Suppose we want a crystal with a transverse speed of sound of 3.216 km/s, give or take 0.050 km/s, among 8 crystals that contain aluminium. We calculate the transverse speed of sound of the candidates one by one with HSE06, using the unnamed plane-wave code.

To guide the search, we can use the mean atomic mass of each candidate, which is already known and given in the table.

| candidate | mean atomic mass (u) |
|---|---|
| NbAl5Ir2 (I4/mmm) | 76.53 |
| TiAl5Co (P4/mmm) | 34.53 |
| Al3Co4Si (R3) | 43.10 |
| Al2Ru (Pnma) | 51.68 |
| Zr3Al3Cu2Pt (P-62m) | 75.20 |
| ZrHfAl4 (F-43m) | 62.94 |
| AlRu3W2 (P4/mmm) | 116.31 |
| NbAl5Ni2 (I4/mmm) | 43.15 |

Earlier results for crystals that contain aluminium show that those with a higher mean atomic mass mostly have a lower transverse speed of sound. We used this to guide our choice of candidates. Our first choice is TiAl5Co, with a calculated transverse speed of sound of 4.571 km/s. We need to bring the value down, so the next crystal should have a higher mean atomic mass. We pick NbAl5Ir2 (76.53 u) and get 3.621 km/s. That lies above the target, so we move to AlRu3W2, which has a higher mean atomic mass of 116.31 u. The calculation gives 3.014 km/s. In all, three runs were made. Read together with the rule behind the search, their results put the mean atomic mass of the wanted crystal between 76.53 u and 116.31 u. No remaining candidate has a mean atomic mass in that range, so the search ends without a result. The closest was AlRu3W2, at 3.014 km/s.